**Finding the biaxial strain in the (001) plane that gives MgSe (zinc blende) a chosen onset of strong absorption**

Using PBEsol in GPAW, I searched for the biaxial strain in the (001) plane at which MgSe (zinc blende) has an onset of strong absorption of 3.87 eV, with a tolerance of 0.01 eV. The calculations were limited to the settings -3, -1.5, 0, +1.5 and +3 %. Any answer therefore refers to one of these values rather than to a point in between.

I started at 0 %, which gives 3.81 eV.

As the value is too low and the right direction is not yet known, the next run was at -3 %. It gives 3.87 eV.

This is close enough to 3.87 eV to meet the tolerance, and so the search ended.